Determination of the thickness of a film with (001) faces at which Ni2Pt (Immm) attains a specified net spin moment per atom

Which thickness of a film with (001) faces gives Ni2Pt (Immm) a net spin moment per atom of 0.609 μB, to a tolerance of 0.005 μB? Runs with PBE in SIESTA settle the question. Before these calculations, the structures were relaxed with PBEsol. The available runs are limited to the settings 3.9, 7.7, 11.6 and 15.5 Å.

A first run at 3.9 Å gives 0.700 μB. At the extreme setting used first, the value was too high. This leaves only the settings on one side to be tried. The run at 7.7 Å gives 0.608 μB. That result lies within the tolerance, and the search is complete.